## Al2AsP (Pm) and strain along [010] under uniaxial stress: a step-by-step search for a wanted volume per atom

In this example we want to find the strain along [010] under uniaxial stress at which the volume per atom of Al2AsP (Pm) comes to 21.427 Å³, within 0.020 Å³. We answer this with calculations using PET-OMat-S+D3(BJ) in UPET 0.3.1. Only -0.8, 0, +0.8 and +1.6 % are available as settings for the runs, and any answer must be chosen from among them.

A first run at 0 % gives us 21.459 Å³. Because the current value is too high, we need to push it the other way. Here a basic physical fact helps: stretching a crystal usually gives it more volume. Following it, we choose -0.8 % and obtain 21.376 Å³. Since -0.8 % and 0 % are neighbours and the target 21.427 Å³ lies between their results, there is nothing left to try, and neither result is close enough. The best we can offer is 0 %, with 21.459 Å³. A straight line through the two results reaches the target at roughly -0.31 %.